The goal is a net spin moment per atom of 1.706 μB, within 0.060 μB. We test 13 crystals that contain iron one by one, using rSCAN in GPAW 26.7.0. Structural relaxation was done separately, with PBEsol. Earlier calculations give the density of states near the Fermi level of each candidate:

| candidate | DOS within 0.2 eV of the Fermi level (states/eV per atom) |
|---|---|
| Fe2TeSe (P-6m2) | 0.82 |
| FeCoB2 (Pmn2_1) | 0.43 |
| FeNi3 (Cu3Au type) | 0.57 |
| Fe2BiAsO6 (R3) | 0.30 |
| MnFe (CsCl type) | 0.96 |
| SrLa2FeO6 (R-3) | 0.43 |
| FeAuPt2 (P4/mmm) | 0.63 |
| SrFe2Bi2 (I4/mmm) | 0.41 |
| FeNiPt2 (P4/mmm) | 0.55 |
| FeCoPt (P3m1) | 0.92 |
| Fe2Ni (Cmme) | 0.74 |
| TiFe2BiO6 (R3) | 0.69 |
| Fe4Si3Pb (R3) | 0.70 |

This trend holds for crystals that contain iron in earlier results: a higher density of states near the Fermi level mostly means a larger net spin moment per atom. It guides the next choice.

1. The search begins with FeCoB2, which gives 0.296 μB.
2. Below the target, the search moves to a higher density of states near the Fermi level and takes FeCoPt (0.92 states/eV per atom). This gives 1.704 μB.

It meets the target within the tolerance. The search ends after two runs.